The aim is to find the pressure at which Ta2CoRu (P4/mmm) attains a lattice parameter c of 6.239 Å, to within 0.001 Å. Calculations with SevenNet-l3i5 in SevenNet provide the answer. We restrict the runs to 0, 4, 8 and 12 GPa, and no intermediate settings are computed.

The first run, at 12 GPa, gives 6.248 Å. With the first run at the edge of the range and its value too high, every remaining candidate lies on one side. The search turns to 4 GPa and obtains 6.231 Å. Drawing a straight line through the two latest results puts the target near 7.8 GPa. At 8 GPa, the closest setting on offer, the result is 6.239 Å. That meets the target: at 8 GPa, the result is 6.239 Å, after three runs in all.